**Which of the crystals of two elements has the wanted maximum zone-centre phonon frequency without LO shift**

The question is which of 16 crystals of two elements has a maximum zone-centre phonon frequency without LO shift of 1354.7 cm⁻¹, within 50.0 cm⁻¹. We calculate the maximum zone-centre phonon frequency without LO shift with rVV10 in Quantum ESPRESSO, one candidate at a time. We can start from what earlier calculations tell us, namely the volume per atom of each candidate:

| candidate | volume per atom (Å³) |
|---|---|
| PbO (P4/nmm) | 20.569 |
| BN (P6_3/mmc) | 9.144 |
| Se2C (rutile) | 28.905 |
| BN (Fmm2) | 9.142 |
| WS2 (P6_3/mmc) | 18.495 |
| WSe2 (P6_3/mmc) | 21.250 |
| WO3 (ReO3 type) | 14.236 |
| ZnAg (CsCl type) | 16.465 |
| ZnCu (CsCl type) | 13.207 |
| ZrN (rock salt) | 12.379 |
| InP (zinc blende) | 26.529 |
| AlN (P-6m2) | 12.935 |
| MoTe2 (P6_3/mmc) | 26.755 |
| PbS (rock salt) | 27.081 |
| NiSi2 (fluorite) | 13.742 |
| PbI2 (R-3m) | 42.685 |

For crystals of two elements, the volume per atom and the maximum zone-centre phonon frequency without LO shift have mostly moved in opposite directions in earlier results: a larger volume per atom, a lower maximum zone-centre phonon frequency without LO shift. That tells us where to look next.

For the first run we take PbO and get 387.1 cm⁻¹.

We're under the target, so the next candidate should have a smaller volume per atom. BN (Fmm2) has 9.142 Å³, and it comes out at 1325.4 cm⁻¹.

Since the result is within the tolerance of the target value, this is the crystal we wanted.